To find the share of Ga replaced by Al at which GaInN2 (Pm) had a lattice parameter c of 11.07 Å, within 0.01 Å, a series of SevenNet-0 calculations was run in SevenNet. The calculations were restricted to the settings 0, 25, 50, 75 and 100 %, and no other values were accessible.

At 50 %, the first run gave 10.99 Å. Too low a value had been obtained, and with only one run the direction was unclear. At 25 %, the second run gave 11.01 Å.

The change had been in the right direction but too small, so 0 % was tried next and gave 11.06 Å. The result lay within the tolerance of the target, so the search for 11.07 Å was complete after three runs.